This search looks for the pressure that gives BaNi2As2 (I4/mmm) a mean nearest-neighbour distance of 2.519 Å ± 0.003 Å. The runs are made with PBEsol in VASP. Runs are possible only at 0, 4, 8 and 16 GPa.

The search begins at 0 GPa, which gives 2.546 Å.

So far the value is too high. It is known that pressure usually brings the atoms closer together. This points to 4 GPa as the next setting. The result is 2.519 Å. This meets the target of 2.519 Å. The search took two runs.